**Adjusting the biaxial strain in the (0001) plane to set the band gap of Li2TaNbO6 (R3)**

To determine at which biaxial strain in the (0001) plane the band gap of Li2TaNbO6 (R3) comes to 6.01 eV (within 0.01 eV), we performed a series of GLLB-SC calculations with GPAW. Structural relaxation preceded these calculations and was done with PBE. Runs can be carried out only at -2, -1, 0, +1 and +2 %, with no intermediate settings.

A first calculation at +2 % gives a value of 5.94 eV. With the first run placed at one end of the range of settings and its result too low, all remaining candidates lie on a single side. Among them, 0 % comes next, and it gives 6.01 eV. The target is met at 0 %, where we obtain 6.01 eV, after a total of two runs.